Selecting by electron affinity among films with (100) faces that contain sulfur

The task is to identify, from 12 films with (100) faces that contain sulfur, a crystal whose electron affinity equals 4.27 eV within 0.06 eV. I proceed candidate by candidate, calculating the electron affinity with HSE06 in VASP 6.6.1. The geometries come from an earlier relaxation with PBEsol.

The following table summarises the band gap of each candidate, taken from calculations carried out earlier.

```
candidate          crystal structure                     film  band gap (eV)
Mg4CdS5(100)                   I-4m2                    8.1 Å           3.69
GePbSeS(100)                  Pmn2_1                    8.1 Å           1.43
Sn5S2O8(100)                       –   12 Å, S at the surface           0.66
Ba6Sr5Pb4S15(100)                  –  11 Å, Pb at the surface           1.63
RbAuS(100)                         –  10 Å, Au at the surface           2.91
In2CuPS2(100)                  I-4m2                    4.0 Å           1.89
MgHg2Te2S(100)                  Imm2                    8.9 Å           1.38
PbSnS2(100)                     C2/m                   20.6 Å           0.90
Pb2SeS(100)                   P4/nmm                    6.4 Å           0.95
PdSeS(100)                    Pca2_1                    5.8 Å           1.50
Zn3Hg3Se4S2(100)                   –   11 Å, S at the surface           1.86
Rb3Tl2AuS3(100)                    –  10 Å, Tl at the surface           0.77
```

Among films with (100) faces that contain sulfur, a larger band gap has mostly gone together with a smaller electron affinity in earlier results, and I let this guide my choice.

For GePbSeS(100), the first candidate, I obtain 3.62 eV. Too low. The next choice is therefore Rb3Tl2AuS3(100), with a smaller band gap of 0.77 eV. Its result is 4.27 eV. The search is over: this is the crystal that meets the target of 4.27 eV.